This section looks for the biaxial strain in the (001) plane that brings the mean nearest-neighbour distance of HfGeO4 (Cmmm) to 1.9519 Å within 0.0030 Å. Each run is an LDA calculation in VASP 6.6.1. The available settings are -3, -1.5, 0, +1.5 and +3 %. Nothing in between can be computed.

We start at −1.5 % and get 1.9077 Å. A value that is too low has to be corrected, and because stretching a crystal usually moves its atoms apart, the correction means going to 0 %. That run gives 1.9216 Å. A linear estimate from the last two runs points to about +3.3 %. We take +3 %, the closest available setting, and get 1.9536 Å. The result lies within the tolerance, which completes the search.

For reference, here are all of the runs in the order they were carried out.

```
strain (%)  mean nearest-neighbour distance (Å)
−1.5                                     1.9077
0                                        1.9216
3                                        1.9536
```